Matching a target substitution energy within tin-doped crystals that contain phosphorus

Which of 9 tin-doped crystals that contain phosphorus has a substitution energy of 1.742 eV, within 0.050 eV? Substitution energy is calculated one candidate at a time with PBEsol in VASP.

From earlier calculations, the candidates have the following changes in volume per atom.

\begin{tabular}{lrrr}
\hline
candidate & crystal structure & defect & change in volume (\%) \\
\hline
GaIn2P3 & P3m1 & Sn-doped, cell of 24 atoms & 0.85 \\
Al2AsP & P3m1 & Sn-doped, cell of 36 atoms & 1.25 \\
B3AsP2 & Imm2 & Sn-doped, cell of 30 atoms & 1.68 \\
AlGaIn2P4 & P3m1 & Sn-doped, cell of 32 atoms & 1.95 \\
ZnGeP2 & I-42d & Sn-doped, cell of 32 atoms & 2.16 \\
K2BaMgP2O8 & P-3m1 & Sn-doped, cell of 42 atoms & 4.58 \\
GaIn3P4 & Amm2 & Sn-doped, −0.75\% biaxial strain in the (001) plane, cell of 32 atoms & 1.52 \\
Ga2In5P7 & Imm2 & Sn-doped, cell of 28 atoms & 1.06 \\
Ga2SbP & P3m1 & Sn-doped, cell of 36 atoms & -0.32 \\
\hline
\end{tabular}

For tin-doped crystals that contain phosphorus, earlier results link a larger change in volume per atom mostly to a higher substitution energy, which guides the next choice.

Sn-doped B3AsP2 first: 2.272 eV. This is too high, so a crystal with a smaller change in volume per atom is taken next: Sn-doped Al2AsP, whose change in volume per atom is 1.25 %. It gives 1.731 eV. Done: Sn-doped Al2AsP gives 1.731 eV, in two runs.